The goal is a crystal with a bulk modulus of 32.6 GPa, within 8.0 GPa, from a pool of 14 crystals of four elements. Calculations with PET-OMat-S, run in UPET 0.3.1, check the candidates one by one. Earlier calculations give the mean nearest-neighbour distance of each candidate, as listed below.

| candidate | structure | mean nearest-neighbour distance (Å) |
|---|---|---|
| Ca6BiSbN2 | Fm-3m | 2.6508 |
| AlIrWMo | Pmmm | 2.6493 |
| ZrInCuBi | P4/nmm | 2.9071 |
| PtIr2RuSi8 | Pmm2 | 2.4550 |
| TiTaWC3 | I4mm | 2.1428 |
| Ba2TaRuO6 | Fm-3m | 2.1964 |
| In4SbAs2P | Cmmm | 2.8295 |
| Ti3CrMo2N6 | P-6 | 2.0134 |
| Fe5Co6NiPt2 | P4mm | 2.4550 |
| Sn2Pb6Se5S3 | Pm | 2.9455 |
| Si3Ge5Sn3C | P3m1 | 2.3992 |
| Li2BiSbO6 | P4/m | 2.0926 |
| InTlAsP | Pmm2 | 2.6374 |
| TiNbAl2Ni4 | R-3m | 2.5405 |

A pattern from earlier results for crystals of four elements helps here: those whose mean nearest-neighbour distance is larger mostly have a bulk modulus that is lower. First up is TiNbAl2Ni4, which gives 172.4 GPa. That is too high, so the next candidate should have a larger mean nearest-neighbour distance: Sn2Pb6Se5S3, at 2.9455 Å. It gives 38.1 GPa. This is the crystal the search was looking for, found after two runs.